# The maximum zone-centre phonon frequency without LO shift of crystals of the CsCl type: a search for a given value

Which of 12 crystals of the CsCl type has a maximum zone-centre phonon frequency without LO shift of 143.50 cm⁻¹, within 6.00 cm⁻¹, is examined here with PBEsol in VASP 6.6.1, the maximum zone-centre phonon frequency without LO shift being calculated for one candidate at a time. As a starting point, the volume per atom of each candidate, as determined in earlier calculations, is shown below.

```
candidate  volume per atom (Å³)
ZrPb                      23.05
ZrOs                      17.13
AuIr                      15.52
TiOs                      14.34
ScZn                      18.01
LuY                       29.55
InPt                      17.45
TiRe                      14.64
RuGe                      13.49
HfOs                      16.68
CaHg                      25.77
BeCo                       8.44
```

In earlier results for crystals of the CsCl type, crystals with a larger volume per atom were mostly found to have a lower maximum zone-centre phonon frequency without LO shift, and this was taken into account in choosing the next candidate. The first crystal examined is AuIr, and its maximum zone-centre phonon frequency without LO shift is 177.21 cm⁻¹. This result is too high, so a crystal with a larger volume per atom is taken next: ZrOs, with a volume per atom of 17.13 Å³. It gives 185.85 cm⁻¹. The value for ZrOs does not follow the rule of thumb and lies further from the target. Other factors besides the volume per atom must therefore play a role, and the search goes on. To lower the result, a crystal with a larger volume per atom is selected: ScZn (18.01 Å³). Its calculation yields 203.13 cm⁻¹. The rule of thumb is not borne out by ScZn, whose result lies further from the target. Factors other than the volume per atom are evidently involved, and further candidates are calculated. To lower the result, a crystal with a larger volume per atom is selected: ZrPb (23.05 Å³). Its calculation yields 147.69 cm⁻¹. This crystal is therefore the one that was sought, and the search was concluded after four runs.